Which biaxial strain in the (001) plane gives Ta2VMn (P2/m) a strain normal to the plane of 2.39 %, within 0.20 %? Runs with PBE in VASP 6.6.1 settle this. Restrict the search to -2, -1, +1 and +2 %, since these are the only settings at which runs can be carried out.

Starting at +2 %, the calculation gives −1.90 %. At present the value is too low. It is known that a crystal that is stretched in a plane usually gets thinner across it, so the search moves to −1 %. This gives 1.16 %.

Linearly, the target would lie at about −2.2 %. The closest setting available is −2 %. It gives 2.49 %. This is within the tolerance of the target, so the search ends here.